For SnO2 (rutile), we search for the biaxial strain in the (001) plane that brings the density to 7.04 g/cm³ within 0.02 g/cm³. Each run is an r2SCAN+D3(BJ) calculation in VASP. Keep in mind that calculations can be run only at -4.5, -3, -1.5 and 0 %, so the answer has to be one of these settings.

Our starting point is −3 %, which gives 7.18 g/cm³. The result so far is too high, and stretching a crystal usually lowers its density. On that basis the search continues with 0 %, which returns 6.91 g/cm³. Drawing a straight line through the last two results, we expect the target at about −1.4 %. The nearest setting we can use is −1.5 %, and it gives 7.05 g/cm³. This is within the tolerance, so the search ends here.